Which of the crystals that contain fluorine has the required volume per atom

Target: a volume per atom of 14.627 Å³, within 0.300 Å³, among 16 crystals that contain fluorine. Candidates were calculated one by one with PBEsol in Quantum ESPRESSO.

The candidates with their known mean atomic mass:

| candidate | mean atomic mass (u) |
|---|---|
| BaSnF6 (R-3m) | 46.3 |
| Ag4AsF (R-3m) | 87.6 |
| Rb2IF (P4/mmm) | 79.2 |
| RbAsF6 (R-3) | 34.3 |
| PtPbF6 (R-3m) | 64.5 |
| SrBrF (P4/nmm) | 62.2 |
| K2NiF6 (Fm-3m) | 27.9 |
| CaHgF4 (Cmmm) | 52.8 |
| CsRbNaScF6 (P4_2/mmc) | 40.0 |
| BeF2 (fluorite) | 15.7 |
| KCdF3 (cubic perovskite) | 41.7 |
| Cs2MnF6 (Fm-3m) | 48.3 |
| RbNaF2 (P4/mmm) | 36.6 |
| PbBrF (P4/nmm) | 102.0 |
| CsTiTlF6 (P3m1) | 55.5 |
| Sc3C2F (P-3m1) | 29.6 |

The choice is guided by earlier results for crystals that contain fluorine: in these, a higher mean atomic mass usually comes with a larger volume per atom.

First up is BeF2: its volume per atom comes out at 7.701 Å³. Too low. A higher mean atomic mass should help, so CsRbNaScF6 (40.0 u) comes next, giving 16.410 Å³. A linear estimate from the last two points suggests a mean atomic mass near 35.0 u. The closest remaining candidate is RbAsF6, at 34.3 u, giving 15.724 Å³. From the last two runs, a linear estimate points to a mean atomic mass of about 25.2 u. K2NiF6, with 27.9 u, is closest among the rest and yields 14.577 Å³. So this is the one, and the search is complete after four runs.